### Finding the biaxial strain in its plane for a target film height in WSeS (single layer)

At which biaxial strain in its plane does the film height of WSeS (single layer) reach 3.187 Å, within 0.005 Å? We answer this with PET-OMAD-S calculations in UPET 0.3.1. Runs are only possible at the settings -2.4, -1.2, 0, +1.2 and +2.4 %.

At 0 %, the calculation gives 3.237 Å.
The value is too high. With a single point the direction is unclear, so we try -1.2 %, which gives 3.264 Å.
From a linear estimate the target lies at about +2.2 %. Running at the nearest setting, +2.4 %, yields 3.186 Å.
This matches the target of 3.187 Å within tolerance. The search stops after three runs.